### The strain along [001] under uniaxial stress that gives GaP (zinc blende) a chosen minimum direct gap

The task is to find a strain along [001] under uniaxial stress for GaP (zinc blende). At that strain along [001] under uniaxial stress, the minimum direct gap should be 2.72 eV, within 0.01 eV. Calculations with G0W0@PBE in VASP 6.6.1 answer this. The crystal structures were relaxed beforehand with PBEsol. The settings at which a calculation may be performed are restricted to 0, +1.2, +2.4 and +3.6 %.

Start at 0 %. The result is 2.79 eV. An end setting was tried first, and the value was too high. The remaining settings all lie on one side of it. Next comes +2.4 %, which gives 2.63 eV. Draw a straight line through the last two results. It meets the target near +1.0 %. The closest setting is +1.2 %, which gives 2.71 eV. The value is close enough to the target. No further runs are needed.

The table below lists every run. The runs appear in the order in which they were made.

| strain (%) | minimum direct gap (eV) |
|---|---|
| 0 | 2.79 |
| 2.4 | 2.63 |
| 1.2 | 2.71 |